Using r2SCAN+D3(BJ) in the unnamed plane-wave code, we search for the biaxial strain in its plane at which the work function of ZrSnTe4 (single layer) equals 5.51 eV within 0.01 eV. You can only run the calculation at the following settings: -0.8, 0, +0.8 and +1.6 %.

At 0 %, the first calculation gives 5.45 eV.

This value is below the target. With only one point, the direction is not yet clear, so we try +0.8 % next and get 5.51 eV. This is within the tolerance, so the search ends here.